This search looks for the biaxial strain in its plane that brings the minimum direct gap of ZrHfSe4 (single layer) to 0.49 eV, with a tolerance of 0.01 eV, using PBEsol calculations run in Quantum ESPRESSO. The available settings for this search are 0, +0.8, +1.6 and +2.4 %, so the answer has to be taken from these alone.

At 0 %, the starting point, the result is 0.39 eV.

The starting setting was at one end of the range, and the value it produced is too low. This leaves only settings on one side to try. We therefore continue with +0.8 %, which yields 0.49 eV.

With 0.49 eV at +0.8 %, the target of 0.49 eV is reached within the tolerance after two runs.